**Setting the volume per atom of Ti3Nb3Al2C4 (P-3m1) through the biaxial strain in the (0001) plane**

At which biaxial strain in the (0001) plane does the volume per atom of Ti3Nb3Al2C4 (P-3m1) reach 13.653 Å³, within 0.030 Å³? Answered by MACE-MPA-0 calculations in MACE. Runs are possible only at 0, +1, +2 and +3 %.

First run at 0 %: 13.112 Å³. The value is too low. Since stretching a crystal usually gives it more volume, the next setting is +2 %, which gives 13.465 Å³.

The last two points, joined by a straight line, give about +3.1 %. Closest available is +3 %, giving 13.639 Å³. This lies within tolerance. No further runs are needed.